Calculations with r2SCAN+rVV10 in the unnamed code determine at which share of In replaced by Ga the band gap of AlIn3O6 (R3) reaches 2.432 eV, to within 0.090 eV. The accessible settings are limited to 0, 33.3, 66.7 and 100 %.

A first calculation at 33.3 % returns 2.883 eV.

The value lies above the target. With one point the direction is unknown, so a second run follows at 100 %, giving 4.232 eV.

Drawing a straight line through the last two points puts the target near 11 %. At 0 %, the nearest available setting, the value is 2.446 eV.

The value falls within the tolerance, and no further runs are needed.